Search over biaxial strain in the (001) plane for a target volume per atom in Ge3As4 (I-43d)

At which biaxial strain in the (001) plane does the volume per atom of Ge3As4 (I-43d) come to 23.28 Å³, within 0.03 Å³? We answer this with calculations using r2SCAN in GPAW. We restrict the calculations to the settings -1.6, -0.8, 0, +0.8 and +1.6 %, since the setup admits no others.

Starting at -0.8 %, we find 23.07 Å³. So far the value is too low. We know that stretching a crystal usually gives it more volume. The next run therefore uses +0.8 % and returns 23.30 Å³. This is close enough to the target of 23.28 Å³, and the protocol ends after two runs. We interpolate between the runs and find 23.28 Å³ at about +0.661 %.